Below, the share of Si replaced by Ge is varied for Si5SnC6 (Cm) until its density lies within 0.10 g/cm³ of 6.08 g/cm³. The calculations were done in GPAW 26.7.0 with r2SCAN. Calculations are available only at the following settings: 0, 20, 60, 80 and 100 %.

At 60 %, the first run gives 5.33 g/cm³. That is too low, and one run alone does not show which way to go, so a second run is made at 20 %. It gives 4.51 g/cm³. From a linear estimate based on the last two runs, the target should lie at about 97 %. Running at 100 %, the closest available setting, gives 6.08 g/cm³. With this result the target of 6.08 g/cm³ is met, and the search ends.

The table below lists every run described above, in the order in which it was made.

| share replaced (%) | density (g/cm³) |
|---|---|
| 60 | 5.33 |
| 20 | 4.51 |
| 100 | 6.08 |